**Finding a target minimum direct gap among crystals that contain tungsten**

Which of 9 crystals that contain tungsten has a minimum direct gap of 1.734 eV, within 0.010 eV? We calculate the minimum direct gap for one candidate at a time with HSE06 in VASP. All calculations use structures relaxed beforehand with PBE+D3(BJ). Below, each candidate appears with its known mean atomic mass.

```
candidate        mean atomic mass (u)
WMoSe4 (P-6m2)                   99.3
WMoS4 (P-6m2)                    68.0
WMoTe2S2 (Cm)                    99.9
WMoS4 (Pm)                       68.0
W3MoSe8 (P-6m2)                 106.6
WMoSeS3 (Pm)                     75.8
W2TeSe3 (P3m1)                  122.0
WTeS (P-3m1)                    114.5
WMoO4 (P-6m2)                    57.3
```

Earlier results for crystals that contain tungsten show that those with a higher mean atomic mass mostly have a smaller minimum direct gap. This guides the choice of the next candidate. A calculation on WMoS4 (Pm) opens the search and returns 2.140 eV. Since the value is too high, the next choice is W2TeSe3, with a higher mean atomic mass of 122.0 u. The calculation returns 1.611 eV. A straight line through the last two results puts the target at a mean atomic mass of about 109.4 u. Of the remaining candidates, W3MoSe8 comes nearest (106.6 u) and gives 1.734 eV. This meets the target of 1.734 eV, and the search stops after three runs.